### A crystal with a chosen work function among films that contain germanium

Among 14 films that contain germanium, which one has a work function of 4.444 eV to within 0.050 eV? I find out by calculating candidates one by one with PBEsol, in the unnamed plane-wave code. The following table collects the mean nearest-neighbour distances of the candidates, taken from earlier calculations.

| candidate | crystal structure | film | mean nearest-neighbour distance (Å) |
|---|---|---|---|
| BaPdSiGe2(100) | I4mm | 4.5 Å | 2.63 |
| Ta2NbV2Si2Ge2(001) | – | 13 Å, V at the surface | 2.59 |
| Cu2GeTe3(010) | – | 13 Å, Te at the surface | 2.51 |
| TiVGe2(100) | Imm2 | 6.4 Å | 2.51 |
| Zr2SiGe(010) | Pmn2_1 | 14.0 Å | 2.61 |
| ThRu2Ge2(100) | I4/mmm | 6.4 Å | 2.55 |
| CoNiRuGe6(110) | Imm2 | 13.1 Å | 2.40 |
| Ru2SiGe(100) | P2_1 | 9.5 Å | 2.43 |
| Ni4SiGe(100) | Pmn2_1 | 5.6 Å | 2.31 |
| Si5Ge4C(100) | Imm2 | 7.5 Å | 2.18 |
| La3Sc2Pt10Si5Ge5(010) | – | 11 Å, Sc at the surface | 2.54 |
| TiTaSi2Ge2(100) | C2 | 8.5 Å | 2.56 |
| Zr6GeBi2(10-10) | P-62m | 6.6 Å | 2.79 |
| IrGeP(110) | Pmn2_1 | 10.1 Å | 2.32 |

Among films that contain germanium, a larger mean nearest-neighbour distance has mostly gone with a smaller work function in earlier results. I let this guide which candidate to try.

I start with ThRu2Ge2(100) and obtain 4.197 eV.

Too low. I therefore pick Ru2SiGe(100), whose mean nearest-neighbour distance is smaller at 2.43 Å, and obtain 4.671 eV.

To bring the value down I take Cu2GeTe3(010), whose mean nearest-neighbour distance of 2.51 Å is larger. It yields 4.597 eV.

Since the result lies above the target, I choose a candidate with a larger mean nearest-neighbour distance. It is La3Sc2Pt10Si5Ge5(010) (2.54 Å), and the result is 4.539 eV.

The search ends without a match. From the results so far and the rule that guided the search, the wanted crystal should have a mean nearest-neighbour distance between 2.54 Å and 2.55 Å, but none of the untried candidates falls in that range. The closest result was that of La3Sc2Pt10Si5Ge5(010), at 4.539 eV.